Finding a crystal with a chosen effective electron mass among crystals that contain rubidium

In this exercise we search among 10 crystals that contain rubidium for one whose effective electron mass is 0.422 mₑ within 0.020 mₑ. Each candidate is calculated in turn with r2SCAN in the unnamed code.

The table below lists, for each candidate, the band gap obtained in earlier calculations.

```
candidate     structure  band gap (eV)
Rb2Ag2SiGeO6         C2          1.895
RbMgBi           P4/nmm          0.842
Rb3Na2Br5        I4/mmm          4.555
Rb4Ni3Pd3S8          C2          1.140
RbBr          rock salt          4.888
RbSbF6              R-3          6.274
RbSr2AsBr2        P-6m2          0.860
RbBiO2             R-3m          1.085
Rb2KTa2NbO9        P3m1          2.804
CsRbPb2Cl6       Pmn2_1          3.675
```

Earlier results give a useful hint here. For crystals that contain rubidium, a larger band gap mostly goes together with a larger effective electron mass, so we can use the band gap of each candidate to guide the choice.

For RbSbF6, our first candidate, the result is 0.824 mₑ. This is too high, so we turn to a crystal with a smaller band gap: CsRbPb2Cl6, whose band gap is 3.675 eV. It gives 0.852 mₑ. With CsRbPb2Cl6 the value moved the wrong way, which shows that the band gap is not the only thing that matters. We carry on. Since the result is too high, we choose RbSr2AsBr2, whose band gap of 0.860 eV is smaller. The calculation gives 0.280 mₑ. If the last two results are joined by a straight line, the target falls at a band gap of about 1.559 eV. The remaining candidate closest to this is Rb2Ag2SiGeO6, with 1.895 eV, and we find 0.414 mₑ. This is the crystal we were looking for, and it took four runs to find it.